The following question is considered: which of 16 crystals that contain hafnium has a formation energy of -2.0192 eV/atom, within 0.1000 eV/atom? The formation energy is obtained with SCAN in VASP, one candidate after another. The following table gives the mean atomic mass of the candidates, which is available before any calculation is made.

```
candidate   structure  mean atomic mass (u)
HfTiGe2O8         P-1                  41.6
ZrHfSO           P3m1                  79.4
HfWSi4           Amm2                  79.1
ZrHfSe4         P-4m2                  97.6
Hf2WMoSi8        Cmm2                  71.8
Hf2Al3Ir         R-3m                 105.0
HfMo3N4          P2/m                  65.3
HfO2         I4_1/amd                  70.2
Hf6FeSb2        P-62m                 152.3
ZrHfGe2O8       I-4m2                  45.2
Hf3Nb2Se10     I4/mmm                 100.7
HfGe2SnO8        Cmmm                  47.5
HfTiPb2O6       Fm-3m                  73.7
Ba2ZrHfO6       Fm-3m                  64.0
ZrHf3N4        P4/mmm                  85.3
HfSi2            Cmcm                  78.2
```

The selection makes use of the observation, from earlier results for crystals that contain hafnium, that a higher mean atomic mass is mostly accompanied by a higher formation energy.

A value of -2.7048 eV/atom results for HfTiPb2O6, the first candidate. To raise the result, a crystal with a higher mean atomic mass is required, and ZrHf3N4, with 85.3 u, is selected. It gives -1.9710 eV/atom. The result lies within the tolerance of the target, so this is the crystal that was looked for, and the search is concluded after two runs.